Target: a lattice parameter a of 3.642 Å, within 0.002 Å, for Mn6NiIrN2 (P4/mmm). Setting varied: pressure. Method: LDA in the unnamed plane-wave code. Calculations are available only at 0, 2.5, 5 and 10 GPa.

At 0 GPa, the first run yields 3.657 Å. The value so far is too high. Since pressure usually shortens the lattice parameters, the next run uses 5 GPa, which gives 3.639 Å. Since the target falls between the values at 0 GPa and 5 GPa, the run at 2.5 GPa, between them, comes next and gives 3.648 Å. Between 2.5 GPa and 5 GPa the result crosses 3.642 Å, yet neither setting falls within tolerance. The nearer of the two is 5 GPa, giving 3.639 Å. Interpolating linearly between them gives about 4.2 GPa for the target.